The mean nearest-neighbour distance of Y2Ti2O7 (Fd-3m) as a function of share of Ti replaced by Hf

This section determines the share of Ti replaced by Hf at which the mean nearest-neighbour distance of Y2Ti2O7 (Fd-3m) reaches 2.04 Å, within 0.01 Å. The answer is obtained from PBEsol calculations in VASP 6.6.1. The available runs are restricted to the settings 0, 25, 50, 75 and 100 %.

At 75 %, the first run yields 2.07 Å. The value is too high, but one run alone does not indicate the direction of change, so a second run follows at 50 %, giving 2.04 Å. The result agrees with the target of 2.04 Å within the tolerance, so no further run is needed.